TiWO4 (Cmmm) with the pressure varied to match a required mean nearest-neighbour distance

We wanted to find the pressure at which the mean nearest-neighbour distance of TiWO4 (Cmmm) came to 1.949 Å, within 0.001 Å, and answered this with PET-OMAD-S calculations in UPET. Calculations were limited to the settings 0, 2.5, 5 and 7.5 GPa.

The first run, at 5 GPa, gave 1.956 Å.

At this stage the value was too high. It is known that pressure usually brings the atoms closer together. The search therefore continued with 7.5 GPa, and the result was 1.949 Å.

The result was close enough to 1.949 Å, within the tolerance, and the search stopped here.